Using SevenNet 0.13.0 with SevenNet-0, candidates among 14 crystals of space group R3m are calculated one by one until one has a maximum zone-centre phonon frequency without LO shift of 653.81 cm⁻¹, within 20.00 cm⁻¹.

Listed here: bulk modulus for every candidate, taken from earlier calculations.

```
candidate   bulk modulus (GPa)
Zn5Te4Se                    45
LiMg5O3F5                   78
HfVMoC2                    244
Mg2Cu3O5                   115
Hf2GeN4                    196
Ga4InN5                    164
AlGa2InSb4                  41
SrEuNF                      60
CdPbSeS                     57
Si2Sn2C                     57
Si9Ge                       91
Li2V3MnO8                  105
AlInO3                     179
In2Cd3O6                   110
```

Among crystals of space group R3m, a higher bulk modulus mostly goes with a higher maximum zone-centre phonon frequency without LO shift, according to earlier results. The choice follows this.

For Li2V3MnO8, taken first, the maximum zone-centre phonon frequency without LO shift is 613.82 cm⁻¹. The result lies below the target. The next candidate therefore has a higher bulk modulus: Mg2Cu3O5, at 115 GPa, which gives 504.82 cm⁻¹. The result for Mg2Cu3O5 moved away from the target, against the rule of thumb. So the bulk modulus is not all that counts. To bring the value up, Ga4InN5 is chosen (bulk modulus 164 GPa, higher). Result: 663.16 cm⁻¹. This crystal fits the target, and the search ends after three runs.